The aim is to find the strain along the line at right angles to a shortest lattice vector under uniaxial stress at which the minimum direct gap of WMoS4 (single layer) reaches 1.55 eV, within 0.01 eV. Calculations with PBE in GPAW 26.7.0 are used to answer this. Only the settings 0, +1.5, +3 and +4.5 % were available for the runs.

Starting from 0 %, the first result is 1.70 eV. The opening run sat at one end of the available settings, and the value it produced was too high. The remaining candidates all lie on one side, so +3 % comes next. Its result is 1.57 eV. Moving on in the same direction, the next run at +4.5 % yields 1.51 eV, as the previous step was not large enough. Both neighbouring settings, +3 % and +4.5 %, miss the tolerance, although the target of 1.55 eV lies between their results. The search therefore reports +3 % as the closest, with 1.57 eV. Interpolating linearly between the two results gives an estimate of about +3.5 %.